The task is to find, among 8 crystals of space group F-43m that contain tin, a crystal with a minimum optical phonon frequency of 126.58 cm⁻¹, within 3.00 cm⁻¹. Each candidate is calculated in turn with PET-OMAD-S in UPET 0.3.1.

Here is the mean nearest-neighbour distance of each candidate, as found in earlier calculations.

```
candidate  mean nearest-neighbour distance (Å)
LiMgPdSn                                  2.78
GeSn5N8                                   2.05
Li2CuSn                                   2.69
Li2AgSn                                   2.81
MgAgHgSn                                  3.00
Li2AuSn                                   2.79
MgZnAgSn                                  2.92
MgInAgSn                                  3.05
```

Earlier results for crystals of space group F-43m that contain tin show that those with a larger mean nearest-neighbour distance mostly have a lower minimum optical phonon frequency. We use this to guide the choice.

1. The search begins with Li2CuSn, which gives 142.07 cm⁻¹.
2. Since the result is above the target, we pick a crystal with a larger mean nearest-neighbour distance, namely Li2AuSn (2.79 Å). It gives 115.66 cm⁻¹.
3. The last two results, joined by a straight line, call for a mean nearest-neighbour distance of about 2.75 Å. We take LiMgPdSn, the nearest remaining match at 2.78 Å, and get 128.55 cm⁻¹.

That matches the target of 126.58 cm⁻¹, so this is the crystal we were looking for, found after three runs.